## Search for the strain along [001] under uniaxial stress that sets the effective hole mass of LiMnPO4 (Pnma)

The aim is to find the strain along [001] under uniaxial stress at which LiMnPO4 (Pnma) has an effective hole mass of 3.043 mₑ, within 0.003 mₑ. The effective hole mass is calculated with PBEsol in VASP. The available settings are limited to -3, -1.5, 0, +1.5 and +3 %.

The search begins at +1.5 %, with a result of 3.050 mₑ. The value is above the target. Since a single run gives no direction, a second run follows at -1.5 %, with 3.099 mₑ. This step was in the wrong direction. Going to +3 %, on the opposite side, gives 3.043 mₑ. The target value 3.043 mₑ is reached within the tolerance, which ends the search.

The following table collects every run described above, ordered as they were carried out.

```
strain (%)  hole mass (mₑ)
1.5                  3.050
-1.5                 3.099
3                    3.043
```